### Determination of the strain along [0001] under uniaxial stress at which Si5Ge (P3m1) attains a specified volume per atom

Calculations with PET-OMAD-S in UPET 0.3.1 are used to establish the strain along [0001] under uniaxial stress that gives Si5Ge (P3m1) a volume per atom of 20.29 Å³, to within 0.02 Å³. No settings other than -2, -1, 0, +1 and +2 % are available for runs.

The search is begun at 0 %, where 20.41 Å³ is found. Because stretching a crystal usually gives it more volume, a value that is too high indicates on which side the search should continue. Accordingly, -2 % is tried next, and 20.18 Å³ is obtained. A straight line through the last two runs reaches the target at about -1.0 %. The nearest available setting, -1 %, gives 20.30 Å³. With 20.30 Å³ at -1 %, the result lies within the tolerance, and the search ends after three runs.